Which of the films that contain selenium has the wanted electron affinity?

The task: find, among 9 films that contain selenium, a crystal whose electron affinity is 3.85 eV, within 0.03 eV. Each candidate gets its own r2SCAN calculation in GPAW 26.7.0.

We already know the band gap of each candidate from previous calculations. The values are as follows.

\begin{tabular}{lrrr}
\hline
candidate & crystal structure & film & band gap (eV) \\
\hline
ZnCu2GeSe2S2(010) & Pmn2\_1 & 13.2 Å & 0.910 \\
MgCdSeS(11-20) & P3m1 & 10.4 Å & 2.464 \\
ZnCd2Te2Se(010) & Imm2 & 4.4 Å & 1.879 \\
PbSe(001) & rock salt & 9.4 Å & 1.039 \\
Na4SeS(101) & P4/mmm & 11.5 Å & 2.768 \\
GeSnTeSe(11-20) & R3m & 4.2 Å & 1.089 \\
LiGaSe2(110) & I-42d & 4.2 Å & 3.019 \\
MgCd2Te2Se(11-20) & P3m1 & 4.5 Å & 2.740 \\
ZnHgSeS(11-20) & R3m & 4.0 Å & 2.164 \\
\hline
\end{tabular}

Among films that contain selenium, a larger band gap mostly goes with a smaller electron affinity, according to earlier results. This guides our next pick. We start with MgCd2Te2Se(11-20), whose electron affinity comes out at 3.19 eV. That is too low, so we turn to a crystal with a smaller band gap: ZnHgSeS(11-20), with 2.164 eV. It gives 3.86 eV. This crystal meets the requirement, and we end the search.